The question addressed here is at which pressure the density of TaNbO5 (I4mm) equals 4.441 g/cm³ to within 0.010 g/cm³. Calculations with PBE in VASP 6.6.1 are used to answer it. The available runs are restricted to the settings 0, 2, 4, 6 and 8 GPa.

At 0 GPa, the first run yields 4.374 g/cm³.

It is known that pressure raises the density. With the present value too low, the appropriate next setting is 2 GPa, and it gives 4.437 g/cm³. This lies within the tolerance, and the search is complete after two runs.